Among 9 crystals that contain iodine, which has a transverse speed of sound of 1.329 km/s, within 0.020 km/s? We calculate the transverse speed of sound for one candidate after another with PBEsol in VASP.

Known values of the mean atomic mass for the candidates are as follows.

| candidate | structure | mean atomic mass (u) |
|---|---|---|
| AlI | NiAs type | 76.9 |
| MgScSe2I | P2/m | 70.8 |
| CsNaI2 | P4/mmm | 102.4 |
| RbPbI3 | cubic perovskite | 134.7 |
| K2HI | P4/mmm | 51.5 |
| Cs3NaI4 | Pm-3m | 116.2 |
| K4H3I | Pm-3m | 35.8 |
| MgScSe2I | I-4m2 | 70.8 |
| KI | rock salt | 83.0 |

In earlier results for crystals that contain iodine, crystals with a higher mean atomic mass mostly have a lower transverse speed of sound. This rule, which applies to crystals that contain iodine, directs the search. A first calculation, for MgScSe2I (P2/m), yields a transverse speed of sound of 1.728 km/s. This result is too high. A crystal with a higher mean atomic mass is tried next. That is CsNaI2, with a mean atomic mass of 102.4 u. It gives 1.211 km/s. The result falls short of the target. We therefore choose KI, whose mean atomic mass is lower (83.0 u), and obtain 1.384 km/s. Result: no crystal found. The target was 1.329 km/s, and by the guiding rule the mean atomic mass of a suitable crystal should lie between 83.0 u and 102.4 u. None of the candidates not yet tried has mean atomic mass in this interval. The nearest value obtained was 1.384 km/s, for KI.